The search covers 11 crystals of two elements and seeks a band gap of 3.202 eV, within 0.100 eV. Each step is one HSE06@PBE calculation in GPAW. Structures had been relaxed with LDA before these calculations. The mean atomic mass of each candidate is already known:

| candidate | mean atomic mass (u) |
|---|---|
| SnC (zinc blende) | 65.36 |
| Ga2O3 (Cc) | 37.49 |
| GeO2 (P4_2/mnm) | 34.88 |
| GaAs (wurtzite) | 72.32 |
| GeSe2 (Fdd2) | 76.86 |
| K2Se (antifluorite) | 52.39 |
| ZnS (zinc blende) | 48.72 |
| Al2O3 (R-3c) | 20.39 |
| K2S (P6_3/mmc) | 36.75 |
| Ta2O5 (I4/mmm) | 63.13 |
| GaP (wurtzite) | 50.35 |

In earlier results for crystals of two elements, mean atomic masses and band gaps mostly move in opposite directions. A higher mean atomic mass thus suggests a smaller band gap. The first candidate is GeSe2. Its band gap comes out as 2.297 eV. To raise the result, the next crystal has a lower mean atomic mass: GaAs, 72.32 u, giving 1.366 eV. Here the rule of thumb fails: GaAs moved the result away from the target. Mean atomic mass is not the whole story. The search goes on. To raise the result, the next crystal has a lower mean atomic mass: K2Se, 52.39 u, giving 3.205 eV. This matches the target of 3.202 eV, so this crystal is the one sought. The search ends after three runs.